This entry records a search for the strain along [001] under uniaxial stress at which Cr2SiO4 (Fddd) has a transverse strain of −0.23 %, to within 0.06 %. All runs use SevenNet-l3i5 in SevenNet. No settings other than -3, -1.5, +1.5 and +3 % could be computed in this series.

At +3 %, the result was −0.53 %. It is known that a crystal that is stretched in one direction usually shrinks across it. As the present value is too low, the search moved to −1.5 %, which gave 0.31 %. According to a linear estimate based on the last two runs, the target lies at about +1.4 %. The nearest possible setting is +1.5 %, and it gave −0.27 %. This result falls within the accepted tolerance around the target of −0.23 %. No further setting was tested.

All runs mentioned so far are summarised below, in the order they were made.

```
strain (%)  transverse strain (%)
3                           −0.53
−1.5                         0.31
1.5                         −0.27
```